The band gap of crystals that contain zinc and the search for a specified value

Which of 11 crystals that contain zinc has a band gap of 0.867 eV, to within 0.200 eV? To answer this, candidates are calculated one after another with GLLB-SC in GPAW. All structures were first relaxed using PBE, and the present calculations were performed on these relaxed structures.

The following table gives the known mean atomic mass for every candidate.

```
candidate           mean atomic mass (u)
Zn2Cd4Te3Se3 (Cm)                    100
Zn2CdHgTe4 (Cm)                      119
Zn7HgS8 (P3m1)                        57
Zn2Cd2HgSe3S2 (Cm)                    86
MgZnO2 (C2/m)                         30
Zn2SiO4 (I-42d)                       32
CdZnS2 (R3m)                          60
ZnSiN2 (P3m1)                         30
MgZn3S4 (P3m1)                        44
ZnCdPb6Se8 (P2/m)                    128
MgZnSi2N4 (Pc)                        25
```

For crystals that contain zinc, earlier results indicate that the band gap is mostly smaller where the mean atomic mass is higher. This trend is used to choose the next candidate.

For ZnSiN2, the first candidate, the band gap comes out as 1.762 eV. As the result exceeds the target, the next candidate should have a higher mean atomic mass. MgZn3S4, at 44 u, is chosen and yields 3.752 eV. Contrary to expectation, the result for MgZn3S4 moves away from the target. Since the mean atomic mass does not account for everything, the search is continued. Since the result is too high, the search moves to a higher mean atomic mass. The candidate Zn2CdHgTe4, whose mean atomic mass is 119 u, gives 0.740 eV. This crystal therefore meets the target of 0.867 eV, and the search concludes after three runs.